The aim was to find, among 13 films that contain nickel, a crystal whose maximum atomic spin moment is 3.325 μB to within 0.100 μB. Each candidate was calculated separately using PBE in GPAW.

Earlier calculations provide the density of states near the Fermi level for every candidate, as shown in the following table.

| candidate | crystal structure | film | DOS within 0.2 eV of the Fermi level (states/eV per atom) |
|---|---|---|---|
| FeCoNi2(110) | Pmm2 | 6.1 Å | 1.1 |
| MnNiTe2(10-10) | P-3m1 | 10.5 Å | 0.6 |
| Ni3Pt(111) | Cu3Au type | 8.4 Å | 1.7 |
| Co2NiIr(110) | Pmmm | 6.3 Å | 1.4 |
| FeNi6Pt(111) | – | 8 Å, Fe at the surface | 1.4 |
| MnFeNi2(101) | – | 8 Å, Mn at the surface | 0.9 |
| Fe2NiCu(110) | P4/mmm | 5.4 Å | 0.9 |
| Ni3Pd2(100) | C2/m | 11.2 Å | 1.6 |
| AlCoNi(110) | half-Heusler | 9.7 Å | 1.3 |
| CoNiPd(11-20) | P3m1 | 5.3 Å | 1.2 |
| Ni3Ag2(111) | – | 10 Å, Ag at the surface | 1.2 |
| FeCoNi(001) | P2/m | 6.1 Å | 1.0 |
| Fe4CoNi2(0001) | R-3m | 5.7 Å | 1.0 |

Earlier results for films that contain nickel show that those with a higher density of states near the Fermi level mostly have a smaller maximum atomic spin moment, and this is used to guide the choice of candidates.

1. The calculation for MnNiTe2(10-10), the first candidate, gives 3.699 μB.
2. The value is too high. Moving to a higher density of states near the Fermi level, the next candidate was MnFeNi2(101), with 0.9 states/eV per atom, and it gave 3.393 μB.

This is the crystal in question, and the search ends after two runs.